The aim of this numerical experiment is to find the biaxial strain in the (11-20) plane at which the density of BaAgBi (P6_3/mmc) reaches 7.58 g/cm³, within 0.03 g/cm³, using PBEsol calculations in VASP. Runs are available at -3, -1.5, 0, +1.5 and +3 % and at no other setting.

A first calculation at 0 % gives a value of 7.88 g/cm³. As the current result is too high and stretching a crystal usually lowers its density, the search continues on the side this indicates, with +1.5 %. That run gives 7.72 g/cm³. Fitting a straight line to the last two results suggests a setting of about +2.8 %. The run at +3 %, which is closest to this estimate, gives 7.56 g/cm³. With this value inside the tolerance, the search is complete after three runs.